### Screening copper-doped crystals that contain tellurium for a target change in volume per atom

In this exercise, we search 11 copper-doped crystals that contain tellurium for one with a change in volume per atom of -1.1 %, to within 0.1 %. Each candidate is calculated separately with PBEsol in VASP 6.6.1. For each candidate, the distance to the site's neighbours is known from earlier calculations, as shown in the table.

| candidate | crystal structure | defect | mean distance to neighbours (Å) |
|---|---|---|---|
| CdTe | zinc blende | Cu-doped, cell of 32 atoms | 2.562 |
| MgMnTeSe | Cm | Cu-doped, cell of 32 atoms | 2.599 |
| MgHgTeSe | R3m | Cu-doped, cell of 28 atoms | 2.460 |
| Mg2HgTe2Se | I-4m2 | Cu-doped, cell of 30 atoms | 2.545 |
| ZnCd2Te3 | I-4m2 | Cu-doped, cell of 30 atoms | 2.571 |
| ZnHgTeSe | R3m | Cu-doped, cell of 28 atoms | 2.437 |
| ZnCd2Te2Se | Imm2 | Cu-doped, cell of 30 atoms | 2.504 |
| SnTe | rock salt | Cu-doped, cell of 32 atoms | 2.946 |
| Hg2TeS | R3m | Cu-doped, cell of 28 atoms | 2.446 |
| Zn3Hg2Te3S2 | R3m | Cu-doped, cell of 30 atoms | 2.514 |
| Zn2TeS | R3m | Cu-doped, cell of 28 atoms | 2.406 |

We pick candidates with one trend in mind. In earlier results for copper-doped crystals that contain tellurium, a larger distance to the site's neighbours mostly came with a larger change in volume per atom.

First we calculate Cu-doped MgMnTeSe and obtain 0.7 %. The value is too high, so we choose Cu-doped Zn2TeS, which has a smaller distance to the site's neighbours of 2.406 Å. The calculation gives -1.7 %. From a linear estimate based on the last two runs, the target should lie at a distance to the site's neighbours near 2.454 Å. The closest candidate left is Cu-doped MgHgTeSe, with 2.460 Å. Its result is -3.0 %. Cu-doped MgHgTeSe does not follow the rule of thumb and moves us away from the target. The distance to the site's neighbours is only a rough guide, so we carry on. We need a higher result, which points to a larger distance to the site's neighbours. Cu-doped ZnCd2Te3, with 2.571 Å, gives -1.1 %. This is within the tolerance, so this crystal is the one we were looking for.